## Finding the biaxial strain in the (0001) plane at which BiFeO3 (R3c) reaches a chosen density

Using the unnamed code and PBEsol0, we look for the biaxial strain in the (0001) plane at which the calculated density of BiFeO3 (R3c) equals 8.695 g/cm³, allowing a deviation of 0.020 g/cm³. The set of possible settings is fixed: runs can be made at -3, -2, -1 and 0 %, but not at any other value.

We begin with a run at 0 %, which gives 8.577 g/cm³. Our current result is too low, and we know that stretching a crystal usually lowers its density. This tells us which side of the range to search, and the next run, with -2 %, gives 8.806 g/cm³.

Fitting a straight line through the last two runs, we expect the target at about -1.0 %, so the next run is at -1 %, the nearest possible setting. It gives 8.694 g/cm³. This result is within the tolerance, which completes the search.